# Biaxial strain in the (001) plane as a means of setting the mean nearest-neighbour distance of In5Cu3 (Pm)

The aim here is to find the biaxial strain in the (001) plane for which In5Cu3 (Pm) has a mean nearest-neighbour distance of 2.6128 Å, within 0.0008 Å, using PBEsol calculations in VASP 6.6.1. Runs are limited to -1.5, -1, -0.5 and 0 %, and no intermediate settings are available.

The first run, at 0 %, gives 2.6280 Å. Physically, stretching a crystal usually moves its atoms apart. As the value so far is too high, the next run was made with −1 %, which yields 2.6177 Å.

A linear estimate from the last two results places the target near −1.48 %. We therefore run at −1.5 %, the closest available setting, and obtain 2.6129 Å. This lies within the tolerance, and the search is complete after three runs in total.